## Finding the pressure that gives CuCrO2 (C2/m) a wanted mean nearest-neighbour distance

For CuCrO2 (C2/m), we search for the pressure that yields a mean nearest-neighbour distance of 1.8595 Å, allowing a deviation of 0.0020 Å. Each trial is a calculation with PBEsol in VASP 6.6.1. A run is possible at each of 0, 5, 10 and 20 GPa, and these are the only settings we can use.

Starting at 0 GPa, we obtain 1.8723 Å. The result up to this point is too high. It is known that pressure usually brings the atoms closer together, so the setting has to be shifted accordingly, and with 10 GPa the calculation gives 1.8503 Å.

A linear estimate from the last two runs places the target at roughly 5.8 GPa, so the next run is at the nearest available setting, 5 GPa. It gives 1.8606 Å. This lies within the tolerance of the target, so the search ends here.